The mean nearest-neighbour distance of SnC (P6_3mc) depends on the strain along [1-100] under uniaxial stress. Runs with PBEsol in GPAW 26.7.0 are used to find where it comes to 2.1617 Å, within 0.0020 Å. Runs can only be done at -3, -1.5, 0, +1.5 and +3 %. Nothing in between is available.

Starting at 0 %, the calculation returns 2.1746 Å.

So far the result is too high. It is known that stretching a crystal usually moves its atoms apart. This points to -1.5 % as the next setting, and it gives 2.1620 Å.

This meets the tolerance, which ends the search after two runs.